We look for the biaxial strain in the (001) plane at which Ti2V2CN (C2/m) has a mean nearest-neighbour distance of 2.015 Å, within 0.001 Å. The runs use r2SCAN in VASP. The set of settings for which results can be obtained is limited to -0.5, 0, +0.5 and +1 %.

A first calculation at 0 % returns 2.022 Å.

The current result is too high. It is known that stretching a crystal usually moves its atoms apart. The search therefore moves to −0.5 %, which yields 2.015 Å.

The tolerance is met, so no further run is needed.